We wish to determine the biaxial strain in its plane that brings the electron affinity of SnBiSbTe4 (single layer) to 4.416 eV, to within 0.020 eV. The calculations are made in PySCF 2.15.1 with PBE. It should be mentioned that the crystal structures were taken from an earlier relaxation with PBEsol. The available settings are limited to -1, 0, +1 and +2 %, and the answer must be sought among these.

A first calculation is made at 0 %. The result is 4.269 eV. This is too low. Since a single run does not tell us in which direction to go, we make a second run at +2 %, which gives 4.577 eV.

If we draw a straight line through the last two runs, it meets the target at roughly +1.0 %. We therefore take the nearest available setting, +1 %, and obtain 4.427 eV. The result meets the target of 4.416 eV within the tolerance, and no further runs are needed.